The question is at which biaxial strain in the (0001) plane the volume per atom of ZnO (wurtzite) comes to 11.60 Å³, within 0.04 Å³. It is settled by Tersoff calculations run in LAMMPS 22 Jul 2025. Possible settings: -3, -1.5, 0, +1.5 and +3 % only.

At 0 % the result is 11.79 Å³. Current result too high, and stretching a crystal usually gives it more volume, so the search moves to -1.5 %. Result: 11.61 Å³. Target reached within the tolerance after two runs, so no further runs are needed.